**Searching among crystals of two elements for a chosen minimum direct gap**

Suppose we need a crystal with a minimum direct gap of 1.5 eV, within 0.1 eV, from a set of 8 crystals of two elements. Calculations with B3LYP in VASP are done for one candidate after another. All structures were first relaxed with HSE06+D3 and then used as they were.

We already know the mean atomic mass of every candidate, as the table below shows.

```
candidate  structure  mean atomic mass (u)
HgCl2      CdI2 type                    90
Se2C            Pnma                    57
As2Se3          C2/m                    77
InSe        P6_3/mmc                    97
Te2C            Pnma                    89
CO2             Pnma                    15
CS2             Pnma                    25
HgCl2           Pnma                    90
```

Earlier results for crystals of two elements show that those with a higher mean atomic mass mostly have a smaller minimum direct gap. This guides the choice of the next candidate. We begin with HgCl2 (CdI2 type), which gives 3.7 eV. The result is too high. Following the rule of thumb, we pick InSe, which has a higher mean atomic mass of 97 u, and obtain 1.5 eV. This is the crystal we wanted, and the search ended after two runs.